A crystal with a wanted shear modulus among crystals of space group Pm-3m that contain nitrogen

Suppose a shear modulus of 113.0 GPa is required, within 3.0 GPa. Which of 10 crystals of space group Pm-3m that contain nitrogen provides it? We calculate candidates one at a time, using the unnamed code with PBE.

Before starting, we collect the formation energy of each candidate from earlier calculations in a table.

```
candidate,formation energy (eV/atom)
Hf3InN4,-1.0325
Ti3InN4,-0.9468
Sc3HfN4,-1.9140
Sc4C3N,-0.6076
Cr3InN4,0.0388
Zr4CN3,-1.5606
ZrIn3N4,-0.0415
Zr4C3N,-1.1682
V3InN4,-0.3181
Sc4CN3,-1.4574
```

To guide the choice, we use a trend from earlier results for crystals of space group Pm-3m that contain nitrogen: those with a higher formation energy mostly have a lower shear modulus. To start, we take Ti3InN4, which gives 139.0 GPa. Too high, then. Next is V3InN4, whose formation energy of -0.3181 eV/atom is higher, and it yields 113.4 GPa. Here we have found the crystal in question, and no further run is needed.